# Finding the biaxial strain in its plane at which TlI (single layer) reaches a target band gap

Task: find the biaxial strain in its plane that gave TlI (single layer) a band gap of 2.827 eV, to within 0.005 eV. The calculations were done with PBE in Quantum ESPRESSO. Runs could be carried out only at 0, +0.5, +1 and +2 %, so the search was restricted to these settings.

The first run, at +0.5 %, gave 2.757 eV.

The value was too low. Since one run could not tell us the direction, we tried +2 % next and obtained 2.827 eV. The value was within the tolerance of the target, which ended the search.